The target is a minimum direct gap of 3.32 eV for YGaH2O4 (Pm), with a tolerance of 0.02 eV. We vary the biaxial strain in the (001) plane and compute each setting with PBE in VASP 6.6.1. Runs are possible only at -3, -2, -1 and 0 %, and the search therefore stays within this set.

We start at −1 % and obtain 3.35 eV. Too high. A single run gives no direction, so we add a run at −3 %, which yields 3.51 eV. The direction is wrong. We switch to the other side with a run at 0 %, which yields 3.27 eV. Neither −1 % nor 0 % gives a result within the tolerance, although the target of 3.32 eV lies between them and no setting exists in between. The closer of the two is −1 % with 3.35 eV. Drawing a straight line between both results, we estimate −0.6 %.